For ZnCu2GeSe4 (I-42m), the lattice parameter c is to reach 11.0498 Å, within 0.0050 Å. The pressure needed for this is found with PBEsol calculations in VASP 6.6.1. The available runs are limited to 0, 0.5, 1 and 2 GPa.

The search starts at 2 GPa. This gives 11.0008 Å. So far the value is too low. It is known that pressure usually shortens the lattice parameters. The search therefore moves to 1 GPa, which gives 11.0480 Å. The result is close enough to the target. The search took two runs.